## Control of band gap in YSc2AlN4 (C2/m) by biaxial strain in the (100) plane

For YSc2AlN4 (C2/m), the biaxial strain in the (100) plane is varied until the calculated band gap equals 0.463 eV within 0.003 eV. All runs use PBE in VASP. Calculations are available only at the following settings: -2, -1, 0, +1 and +2 %.

At 0 %, the initial run gives 0.382 eV. With the value too low and only one run available, the correct direction is unknown. A run at +2 % gives 0.464 eV. The result agrees with the target of 0.463 eV within the tolerance, so no further runs are needed. An interpolation between the runs places the exact value of 0.463 eV at approximately +1.98 %.